Runs with PBEsol in the unnamed plane-wave code are used to find the biaxial strain in the (001) plane at which Al7GaAs8 (P-4m2) reaches a density of 3.83 g/cm³. A deviation of up to 0.01 g/cm³ is accepted. We can run at 0, +1, +2 and +3 %. No other settings are possible.

The first run, at 0 %, gives 3.90 g/cm³.

The value so far is too high. We know that stretching a crystal usually lowers its density. This points to +1 % as the next setting. It gives 3.86 g/cm³.

By a linear estimate, the target lies at about +1.7 %. The next run is at +2 %, the nearest available setting. It yields 3.83 g/cm³.

This falls within the tolerance of the target value, 3.83 g/cm³. The search ends after three runs.